The biaxial strain in the (0001) plane at which Ge7Sn3 (R3m) reaches a target volume per atom

We look for the biaxial strain in the (0001) plane at which the volume per atom of Ge7Sn3 (R3m) reaches 27.23 Å³ within 0.04 Å³, and answer this with PBEsol calculations in SIESTA 5.4.2. The available settings are 0, +0.75, +1.5 and +2.25 %, and no others.

Our first run uses +2.25 % and returns 27.81 Å³. The current result is too high. It is known that stretching a crystal usually gives it more volume. The search accordingly steps to +1.5 %, where the value becomes 27.50 Å³.

A straight line through the last two runs reaches the target at about +0.85 %. The nearest available setting is +0.75 %, and it gives 27.20 Å³. The value falls within the tolerance, and the search concludes here.